HfWO5 (Pmma), lattice parameter a. Want 7.2499 Å, within 0.0060 Å. Will scan pressure. PBEsol calculations in GPAW 26.7.0. We can compute at 0, 2.5, 5 and 10 GPa and at no other settings.

First run at 0 GPa: 7.3609 Å.

So far the value is too high. We know that pressure usually shortens the lattice parameters. That points to 5 GPa, which gives 7.3010 Å.

By a straight line through the last two points, the target lies at about 9.3 GPa. The run at 10 GPa, the closest setting available, gives 7.2479 Å.

The result is within the tolerance. The search is finished after three runs.